Among 13 crystals that contain chlorine, we look for one whose density comes to 3.89 g/cm³ within 0.10 g/cm³, calculating the density with PET-MAD-S 1.6 in UPET 0.3.1 for one candidate after another. The mean atomic mass is already known for every candidate and is listed in the table below.

| candidate | mean atomic mass (u) |
|---|---|
| CsKSnCl6 (F-43m) | 55.94 |
| Cu2BrCl (Amm2) | 60.61 |
| Na3BiSbCl9 (P3m1) | 51.34 |
| NaLiBrCl (R3m) | 36.32 |
| CuAgCl2 (P3m1) | 60.58 |
| Ca2SnPCl3 (P4/mmm) | 48.03 |
| MgCuPCl (I-4m2) | 38.57 |
| K2SnPbCl6 (P4/mmm) | 61.68 |
| Cs2InAgCl2F4 (I4/mmm) | 63.54 |
| Cs5RbCl6 (P2/m) | 80.23 |
| Cd2BiCl (P-6m2) | 117.31 |
| Cs2YAgCl6 (Fm-3m) | 67.53 |
| NaAgBrCl (R3m) | 61.55 |

For crystals that contain chlorine, earlier results suggest a simple guide: a higher mean atomic mass usually comes with a higher density. The choice of candidates follows this rule.

The first candidate is Na3BiSbCl9, whose density comes out as 2.51 g/cm³.

As the last result is too low, we move to Cs5RbCl6, whose mean atomic mass is higher at 80.23 u, and obtain 3.84 g/cm³.

This is the crystal that was sought, and the search ends here.